Task: determine the biaxial strain in the (001) plane for which the in-plane stress of ZrHfO4 (P-4m2) equals -8.8 GPa to within 1.0 GPa, using PBEsol calculations in VASP. Restrict the search to -2, -1, +1 and +2 %, since these are the only settings at which runs can be carried out.

Run 1 at +2 %: 11.1 GPa. So far the result is too high, and more stretching needs more tensile stress. This points to +1 %, where we obtain 5.7 GPa. Linearly, the target would lie at about -1.7 %. The closest setting available is -2 %. It gives -12.6 GPa. A straight line through the two latest results meets the target near -1.4 %, so the next run is at -1 %: -6.1 GPa. No setting meets the tolerance. The neighbouring settings -2 % and -1 % give results either side of the target of -8.8 GPa, but neither lies close enough. The nearer is -1 %, with -6.1 GPa, and a straight line between the two results reaches -8.8 GPa at about -1.4 %.